# Searching crystals of space group P-62m for a target minimum direct gap

We calculate the minimum direct gap of 12 crystals of space group P-62m with PBE in VASP 6.6.1, one candidate at a time, until one comes within 0.2 eV of 2.8 eV. Here is the mean nearest-neighbour distance for each candidate, as found in earlier calculations.

| candidate | mean nearest-neighbour distance (Å) |
|---|---|
| K5NaTe3 | 3.29 |
| Rb5CuSe3 | 3.01 |
| CaBPF10 | 1.61 |
| NaSrP | 3.02 |
| PbBPF10 | 1.62 |
| NaO | 1.96 |
| K5AgSe3 | 3.01 |
| BaBPF10 | 1.63 |
| SrBPF10 | 1.62 |
| Cs5NaSe3 | 3.29 |
| LiO | 1.78 |
| Rb5NaSe3 | 3.19 |

For crystals of space group P-62m, earlier calculations suggest that as mean nearest-neighbour distance rises, minimum direct gap tends to fall. The choice of the next candidate follows this trend.

To begin, we calculate CaBPF10 and obtain 7.2 eV. Too high, so we pick a candidate with a larger mean nearest-neighbour distance. Rb5CuSe3 has 3.01 Å and gives 0.4 eV. Below target. Going to a smaller mean nearest-neighbour distance, we calculate NaO (1.96 Å) and get 2.2 eV. We need to go up, so we try LiO, whose mean nearest-neighbour distance of 1.78 Å is smaller. The calculation gives 2.7 eV. That matches 2.8 eV within the tolerance, so this crystal is the one, found after four runs.